At which pressure does the density of AlAgAs2P2 (C2) come to 4.44 g/cm³, within 0.01 g/cm³? I answered this with MACE-MPA-0 calculations in MACE. Runs can be done at 0, 0.5, 1 and 1.5 GPa and at no other setting.

At 1 GPa, the first run gave 4.56 g/cm³. The value so far is too high. Since pressure raises the density, I moved to 0.5 GPa, which gave 4.50 g/cm³. The last two runs put the target at about 0.00 GPa on a straight line. At 0 GPa, the nearest available setting, I got 4.44 g/cm³. Since this lies within the tolerance, no further runs were needed. The search took three runs in total.

I collect all the runs from this section in the following table, in the order in which they were made.

```
pressure (GPa)  density (g/cm³)
1                          4.56
0.5                        4.50
0                          4.44
```